Problem: which of 10 crystals that contain chlorine has a band gap of 4.427 eV, within 0.200 eV? The band gap is calculated with PBE in CP2K 2026.2, one candidate at a time.

Previous calculations provide the formation energy of all candidates. They are collected in the following table.

| candidate | formation energy (eV/atom) |
|---|---|
| Ag6IClO2 (P4/mmm) | -0.11 |
| CsRbTiCl6 (F-43m) | -1.88 |
| CsRbICl (R3m) | -1.81 |
| Ga7CCl12 (R-3) | -0.69 |
| Cs2BrCl (P4mm) | -1.94 |
| Bi6Sb2AsPCl2O8 (P1) | -0.86 |
| Cs3Rb5Pb2Cl12 (R32) | -1.80 |
| Na4MnNiCl8 (P2/m) | -1.49 |
| LiInPCl (P-6m2) | -0.40 |
| KGeAsCl2 (P-6m2) | -0.74 |

Within crystals that contain chlorine, earlier results show that candidates with a higher formation energy mostly have a smaller band gap. The next candidate is chosen accordingly.

CsRbICl is calculated first and gives 3.779 eV. Too low, so a lower formation energy is chosen: Cs2BrCl, at -1.94 eV/atom. Result: 4.299 eV. This is the crystal that was looked for. The search took two runs.